The effective hole mass across crystals of four elements and the search for a target value

Goal: an effective hole mass of 3.194 mₑ, within 0.030 mₑ, among 8 crystals of four elements. Method: LDA in PySCF, applied to one candidate after another. Structure relaxation was done separately, with PBEsol.

Previous calculations already give one property for each candidate. That property is the minimum direct gap. The table shows it.

| candidate | structure | minimum direct gap (eV) |
|---|---|---|
| TlPbI2Br | P4/mmm | 0.859 |
| AlGaIn2N4 | P3m1 | 0.516 |
| Ba2AlSbO6 | Fm-3m | 1.231 |
| Cs2AgAsCl6 | Fm-3m | 2.150 |
| Sc2AlGaN4 | P3m1 | 2.804 |
| Ca2AlSbO6 | Fm-3m | 2.388 |
| Cs2AgBiCl6 | Fm-3m | 2.483 |
| Cs2AgPCl6 | Fm-3m | 1.851 |

Earlier results on crystals of four elements help here. Where the minimum direct gap is larger, the effective hole mass is mostly larger. The next candidate is chosen on this basis. First candidate: Cs2AgAsCl6, with an effective hole mass of 0.352 mₑ. We are below the target. We pick a crystal with a larger minimum direct gap. That is Sc2AlGaN4, with 2.804 eV, and it gives 3.192 mₑ. The target was 3.194 mₑ. This crystal meets it, so the search stops here.